Which of 12 crystals that contain aluminium reaches a band gap of 1.06 eV, within 0.20 eV, is settled by calculation. With G0W0@PBE in VASP, the candidates are treated one at a time. The geometry of each crystal comes from an earlier relaxation with PBEsol, which is a different method from the one used here. For every candidate the mean atomic mass is already known, and the table below lists it.

```
candidate	structure	mean atomic mass (u)
Al3AsP2	Cc	36.3
AlGaSbAs	P3m1	73.3
Al2AsP	Pmn2_1	40.0
GaAl3N4	Pm-3m	25.8
LaScAl2O6	R32	33.4
Al2GaInN4	P2/m	36.8
Y2AlN3	P-3m1	41.1
Al6AsP5	P3m1	32.6
YAlO3	R-3	32.8
Al2GaInSb2As2	Fmm2	79.0
ScAlInN3	P3m1	38.1
AlB2P3	I-4m2	23.6
```

In earlier results for crystals that contain aluminium, the crystals whose mean atomic mass is higher mostly have a band gap that is smaller. This trend guides the choice.

Starting with GaAl3N4, we find a band gap of 3.34 eV.

To bring the value down, we move to a higher mean atomic mass and take Y2AlN3, at 41.1 u. The calculation gives 1.04 eV.

This crystal satisfies the search, which ends here after two runs.